We want to find, among 8 antimony-doped crystals, a crystal with a maximum gap near the Fermi level of 1.4 eV, allowing 0.1 eV either way. The maximum gap near the Fermi level is calculated for one candidate after another with r2SCAN in GPAW 26.7.0.

Before we start, it helps to look at the change in volume per atom of each candidate, which is known from earlier calculations.

```json
[
  {"candidate": "SiGe3O8", "crystal structure": "Pmmm", "defect": "Sb-doped, cell of 48 atoms", "change in volume (%)": 3.10},
  {"candidate": "Cd3Hg2Te5", "crystal structure": "R3m", "defect": "Sb-doped, cell of 30 atoms", "change in volume (%)": -0.36},
  {"candidate": "Al2GaAs3", "crystal structure": "P3m1", "defect": "Sb-doped, cell of 24 atoms", "change in volume (%)": 2.00},
  {"candidate": "Ge4Te3Se", "crystal structure": "Pm", "defect": "Sb-doped, cell of 32 atoms", "change in volume (%)": 0.35},
  {"candidate": "Si3SnO8", "crystal structure": "Cmmm", "defect": "Sb-doped, cell of 24 atoms", "change in volume (%)": 9.16},
  {"candidate": "CdP2", "crystal structure": "Pna2_1", "defect": "Sb-doped, cell of 24 atoms", "change in volume (%)": 3.01},
  {"candidate": "SiGeSnN4", "crystal structure": "Imma", "defect": "Sb-doped, cell of 28 atoms", "change in volume (%)": 3.16},
  {"candidate": "HfGe5N8", "crystal structure": "I-4", "defect": "Sb-doped, cell of 28 atoms", "change in volume (%)": 2.90}
]
```

When we look at earlier results for antimony-doped crystals, a larger change in volume per atom tends to go with a larger maximum gap near the Fermi level. That gives us a sensible way to choose. Our first calculation is for Sb-doped Cd3Hg2Te5, with a result of 0.2 eV. Since the value falls short, we look for a larger change in volume per atom. Sb-doped SiGeSnN4 has 3.16 %, and its result is 2.1 eV. A linear estimate from the last two results suggests a change in volume per atom of about 1.86 %. Among the crystals still left, Sb-doped Al2GaAs3 is nearest, at 2.00 %. Its result is 1.4 eV. We are now close enough to the target of 1.4 eV, and this crystal is the one we wanted.